# Strain along [110] under uniaxial stress needed for a given band gap in BAs (zinc blende)

At what strain along [110] under uniaxial stress does the band gap of BAs (zinc blende) come to 1.00 eV, within a tolerance of 0.01 eV? Calculations with PBEsol in GPAW are used to find out. Calculations for this entry are available only at -2.25, -1.5, -0.75 and 0 %.

The first run, at 0 %, gives 1.08 eV. Too high at the extreme setting, so the next run moves inward. At -1.5 % the result is 0.91 eV. A linear estimate from the last two results puts the target near -0.71 %, so the next run is at -0.75 %, the closest setting available, and gives 1.00 eV. The value is close enough to the target of 1.00 eV, which ends the search after three runs.